To find which of 9 crystals of space group C2/m comes within 0.10 eV/atom of a formation energy of -0.61 eV/atom, I ran MACE-MPA-0 in MACE for one candidate at a time.

Below is the mean nearest-neighbour distance of each candidate, taken from earlier calculations.

```
candidate    mean nearest-neighbour distance (Å)
HfMo3N4                                     2.20
Al6Cu                                       2.73
Zr2TiGeO8                                   1.97
Co3Ni3Pt2                                   2.58
ZrAl5C6                                     2.11
AlInCu2O4                                   1.91
Ca4CSI2                                     2.77
LiPbIO                                      2.20
Sc3Ga4InO12                                 1.99
```

For crystals of space group C2/m, earlier results show a higher formation energy mostly in those with a larger mean nearest-neighbour distance. The search follows this.

The first candidate is Zr2TiGeO8, with a formation energy of -2.92 eV/atom. Since the value is too low, the next choice is Co3Ni3Pt2, whose mean nearest-neighbour distance is larger at 2.58 Å. The result is -0.03 eV/atom. That is too high, so the next candidate has a smaller mean nearest-neighbour distance: HfMo3N4, at 2.20 Å. It gives -0.59 eV/atom. So this crystal is the one that was wanted, and no further candidates need to be checked.